Our target is a Young's modulus of 161.45 GPa, with a tolerance of 10.00 GPa, somewhere among 10 crystals of three elements. We calculate the candidates one by one with SevenNet-l3i5+D3(BJ) in SevenNet 0.13.0. Earlier calculations give the mean nearest-neighbour distance of each candidate, listed in the table below.

```
candidate	mean nearest-neighbour distance (Å)
ZrTiS4 (P-3m1)	2.4911
YSc4N5 (R-3m)	2.2671
BaTa2O6 (Pbam)	2.0285
KNa3Se2 (P-4m2)	2.9899
ZrHf3O8 (C222)	2.0607
Ba2Hf7S16 (R-3)	2.5739
ScInO3 (Cm)	2.0652
ScAl3O6 (R3)	1.8892
In6Te5S (Cm)	2.8083
ZrHfCl8 (P2)	2.3927
```

The search is guided by a trend seen in earlier results for crystals of three elements. Those with a larger mean nearest-neighbour distance mostly have a lower Young's modulus.

Our first calculation, for In6Te5S, gives a Young's modulus of 28.69 GPa.

The result is below the target. We move to a crystal with a smaller mean nearest-neighbour distance, ZrHfCl8 at 2.3927 Å, and obtain 18.31 GPa.

Against the rule of thumb, ZrHfCl8 takes us further from the target. Clearly other factors matter besides the mean nearest-neighbour distance, so the search continues. Since the value is too low, we pick ScAl3O6, whose mean nearest-neighbour distance is smaller at 1.8892 Å. The calculation gives 296.97 GPa.

A straight line through the last two results puts the target at a mean nearest-neighbour distance of about 2.1341 Å. Of the candidates left, ScInO3 comes nearest (2.0652 Å), and it gives 108.08 GPa.

Drawing a straight line through the last two results, we expect the target near a mean nearest-neighbour distance of 2.0155 Å. The closest remaining candidate is BaTa2O6 at 2.0285 Å, which gives 167.85 GPa.

This crystal therefore meets the target of 161.45 GPa, and the search is complete after five runs.